### Screening crystals of space group I-4 for a target band gap

To find which of 13 crystals of space group I-4 reaches a band gap of 0.90 eV within 0.07 eV, candidates are calculated in turn with PBEsol in GPAW with local orbitals. Structural relaxation was carried out in advance with r2SCAN, and the values were calculated for those structures.

The table below gives the known mean atomic mass of every candidate.

```json
[
  {"candidate": "ZnCu2GeS4", "mean atomic mass (u)": 49},
  {"candidate": "AlAgPbTe4", "mean atomic mass (u)": 122},
  {"candidate": "ZnCu2SiS4", "mean atomic mass (u)": 44},
  {"candidate": "Be2SiGeP4", "mean atomic mass (u)": 30},
  {"candidate": "AlAsS4", "mean atomic mass (u)": 38},
  {"candidate": "In2HgTe4", "mean atomic mass (u)": 134},
  {"candidate": "GaAsS4", "mean atomic mass (u)": 45},
  {"candidate": "LiGa2CuSe4", "mean atomic mass (u)": 66},
  {"candidate": "InAsS4", "mean atomic mass (u)": 53},
  {"candidate": "AlAgSnTe4", "mean atomic mass (u)": 109},
  {"candidate": "Tl2HgTe4", "mean atomic mass (u)": 160},
  {"candidate": "Be2SiGeAs4", "mean atomic mass (u)": 52},
  {"candidate": "TiAlAgTe4", "mean atomic mass (u)": 99}
]
```

Previous work on crystals of space group I-4 indicates that a higher mean atomic mass usually accompanies a smaller band gap. This relation helps decide which candidate to try next.

The first calculation, for ZnCu2GeS4, yields a band gap of 0.60 eV. The value is below the target. The next candidate therefore has a lower mean atomic mass: Be2SiGeP4, at 30 u, gives 0.84 eV. That value is close enough to the target of 0.90 eV, so this crystal is the one sought.